The task: find the pressure that gives V2RuMo (Heusler) a volume per atom of 13.617 Å³, within 0.020 Å³. We calculate with WC in SIESTA. We can run the calculation only at 0, 1.5, 3, 4.5 and 6 GPa.

At 3 GPa the calculation gives 13.494 Å³. Physics points the way here: pressure lowers the volume per atom. With the value too low, we pick 1.5 GPa. The result is 13.572 Å³. The last two runs give a linear estimate of about 0.6 GPa. We choose 0 GPa, the closest setting, and find 13.649 Å³. Two neighbouring settings, 0 GPa and 1.5 GPa, enclose the target of 13.617 Å³. Still, both results miss the tolerance, and no setting lies between them. We take 0 GPa as the closest, at 13.649 Å³. The straight-line estimate for the target is about 0.6 GPa.

For reference, the table collects all runs in order.

```
pressure (GPa)	volume per atom (Å³)
3	13.494
1.5	13.572
0	13.649
```